Setting the band gap of YAl3O6 (C2/m) by varying the biaxial strain in the (001) plane

Calculations with revPBE in SIESTA 5.4.2 are used to find the biaxial strain in the (001) plane at which the band gap of YAl3O6 (C2/m) equals 4.227 eV within 0.020 eV. The structures used here had earlier been relaxed with PBE. Runs are restricted to -1.5, -0.75, 0, +0.75 and +1.5 %, and the search is confined to these settings.

Starting at 0 %, the result is 4.490 eV. The value is too high. One run gives no direction, so the next run is at +1.5 %, giving 4.239 eV. The target is met at +1.5 %, with 4.239 eV. That took two runs.